Which of the crystals of space group Pmm2 that contain phosphorus comes closest to a target shear modulus

Here the task is to pick, out of 14 crystals of space group Pmm2 that contain phosphorus, one whose shear modulus is 21.4 GPa, within 4.0 GPa. Each candidate is run separately with PET-OMat-S in UPET. From earlier calculations, the formation energy of each candidate is already known:

| candidate | formation energy (eV/atom) |
|---|---|
| In4Sb2AsP | −0.1436 |
| Al6Sb3As2P | −0.3015 |
| AlGaPN | −0.5098 |
| TaCrMo2P4 | −0.6544 |
| Na4Fe4As3P | −0.3259 |
| In2B2SbAs2P | 0.2371 |
| AlTlAsP | −0.1641 |
| TaNbP2 | −0.9557 |
| TaNb3P4 | −0.9750 |
| ZnSnAsP | −0.1904 |
| InTlAsP | −0.0259 |
| Al2SbP | −0.3310 |
| Al6AsP5 | −0.6013 |
| Ga6As4PN | −0.2728 |

To pick the next candidate, it helps that earlier results for crystals of space group Pmm2 that contain phosphorus show the shear modulus mostly falling as the formation energy rises: a higher formation energy tends to mean a lower shear modulus. Starting with TaNbP2, the result is 123.4 GPa. That is too high, so a crystal with a higher formation energy comes next: In4Sb2AsP, whose formation energy is −0.1436 eV/atom. It gives 21.5 GPa. Close enough: this is the crystal that was wanted.